Among 11 crystals that contain niobium, we look for one whose density equals 10.79 g/cm³ within 0.30 g/cm³. UPET calculates the density at the PET-MAD-S 1.6 level for one candidate at a time.

The table below lists the known mean atomic mass of each candidate.

| candidate | mean atomic mass (u) |
|---|---|
| TaNbAsN (Cm) | 91 |
| Nb2CN (P4/mmm) | 53 |
| TiNb5W2C4 (Pm) | 77 |
| NbW2Mo2 (Cm) | 130 |
| Y2ScNb (Pmm2) | 79 |
| Hf2NbVN4 (P-6m2) | 70 |
| NbPtIrRu (P4mm) | 145 |
| Nb3Ir (Pm-3n) | 118 |
| ZrNbSi2 (Immm) | 60 |
| NbMo2N3 (P6_3/mmc) | 54 |
| ScNbSi2 (Pmn2_1) | 49 |

For crystals that contain niobium, earlier results link a higher mean atomic mass to a higher density in most cases, and the search follows this trend.

The search begins with Nb3Ir. Its density comes out at 11.45 g/cm³. To bring the value down, we pick a crystal with a lower mean atomic mass, TaNbAsN at 91 u. It gives 10.78 g/cm³. That result matches the target within the tolerance, and this crystal is the one the search looks for.